I search for the biaxial strain in the (0001) plane at which the mean nearest-neighbour distance of Pt6Si2Ge (P-6) comes to 2.437 Å, accepting a deviation of 0.004 Å. Each run is a PET-OMat-S calculation in UPET. For the calculations, I am limited to -1.5, 0, +1.5 and +3 %.

At 0 % I obtain 2.463 Å.
So far the value is too high. From physics, stretching a crystal usually moves its atoms apart. I therefore continue with −1.5 %, and the result is 2.437 Å.
The result lies within the tolerance, and I end the search.